Si3N4 (I-43d): finding the biaxial strain in the (001) plane that gives the wanted band gap

Here we look for a biaxial strain in the (001) plane that brings the band gap of Si3N4 (I-43d) to 6.124 eV. The tolerance is 0.008 eV. The runs use PBE0@PBE in GPAW 26.7.0. The crystal structures were relaxed beforehand with a different method, PBEsol. The calculations can be done at 0, +0.5, +1 and +1.5 %. No other settings are available.

Our first setting is 0 %. It gives 6.236 eV.

Since the first setting was at the end of the list and gave a value that is too high, the remaining settings all lie on one side. We take +1 %. The result is 6.128 eV. That falls within the tolerance. We are done after two runs.